**Shear modulus across crystals that contain magnesium: finding a match to the target**

The question is which of 10 crystals that contain magnesium has a shear modulus of 107.2 GPa, within 2.0 GPa. The shear modulus is calculated for one candidate at a time with MACE-MPA-0 in MACE.

From earlier calculations, the formation energy of each candidate is already known:

| candidate | structure | formation energy (eV/atom) |
|---|---|---|
| MgScGaO4 | R3m | -2.832 |
| MgSi2O4 | Imma | -2.373 |
| Li4MgHg3 | Im-3m | -0.305 |
| MgZn4CuO6 | P3m1 | -1.592 |
| Mg2Al3GaO8 | C2/m | -2.874 |
| BaMg2Sb2 | P-3m1 | -0.768 |
| Mg2AlCuS4 | I-42m | -1.109 |
| MgCu7O8 | Pm | -0.824 |
| Mg2Cu3O5 | R3m | -1.410 |
| MgSe | zinc blende | -1.264 |

Among crystals that contain magnesium, earlier results indicate that a higher formation energy usually goes with a lower shear modulus. That trend is used to guide the search.

First up is Li4MgHg3, with a result of 16.0 GPa. Being too low, this calls for a candidate with a formation energy that is lower. Mg2Al3GaO8, at -2.874 eV/atom, gives 108.4 GPa. This is the one we were after, which ends the search after two runs.